Goal: among 10 crystals of four elements, one with a volume per atom of 10.0 Å³, within 0.4 Å³. Candidates run one by one with PBEsol in CP2K 2026.2.

Mean atomic mass, already known, for each candidate:

```
candidate           mean atomic mass (u)
BaSrZr2O6 (R3m)                       50
La2Al2InSb (Imm2)                     95
ZrSiN2O (Cc)                          33
BaSrCu2Ge6 (Amm2)                     79
YNbCoAu (Amm2)                       109
BaSrZr2O6 (P4/mmm)                    50
ZrNbPb2O6 (R3m)                       69
NbSi2BiO8 (I-4m2)                     41
Na3Co3GeO8 (P2/m)                     30
SrSnCO (P3m1)                         59
```

Earlier results for crystals of four elements show that those with a higher mean atomic mass mostly have a larger volume per atom. This guides the choice.

First candidate: BaSrZr2O6 (P4/mmm), volume per atom 14.6 Å³. This is too high, so a crystal with a lower mean atomic mass is taken next: Na3Co3GeO8, whose mean atomic mass is 30 u. It gives 10.2 Å³. This crystal meets the target of 10.0 Å³ within tolerance. Search ends.